**Finding the pressure at which CrNiSe2 (P-3m1) reaches a given maximum atomic spin moment**

The aim was to find the pressure at which the maximum atomic spin moment of CrNiSe2 (P-3m1) reached 2.546 μB, within 0.009 μB. Calculations with PBEsol in VASP were used to answer this. Calculations could be carried out only at 0, 2.5, 5 and 7.5 GPa.

A first calculation was made at 0 GPa. The result was 2.725 μB.
A value that was too high came from the first run, which had used the setting at the end of the range. The search therefore continued with 5 GPa on the only side left, and this run gave 2.603 μB.
A straight line through the last two runs reached the target at about 7.3 GPa. The nearest setting available was 7.5 GPa, which gave 2.551 μB.
With the result within the tolerance around the target of 2.546 μB, the search was complete after three runs.